Finding the biaxial strain in the (001) plane that gives Li3V3SeS5 (Cm) a set mean nearest-neighbour distance

The task: find the biaxial strain in the (001) plane that gives Li3V3SeS5 (Cm) a mean nearest-neighbour distance of 2.360 Å, within 0.001 Å. We calculate with PBEsol in GPAW. Only a fixed set of settings is available: -1.5, -0.75, 0, +0.75 and +1.5 %.

Run one uses 0 % and yields 2.368 Å.

Physics points the way here: stretching a crystal usually moves its atoms apart. With the value too high, we pick -1.5 %. The result is 2.358 Å.

The target lies between the results at -1.5 % and 0 %. So we try -0.75 %, between the two. It gives 2.363 Å.

The target of 2.360 Å sits between the results of -1.5 % and -0.75 %, two adjacent settings. Neither is close enough. So the search stops here. The nearer one is -1.5 %, which gives 2.358 Å. A straight line between them meets the target at about -1.20 %.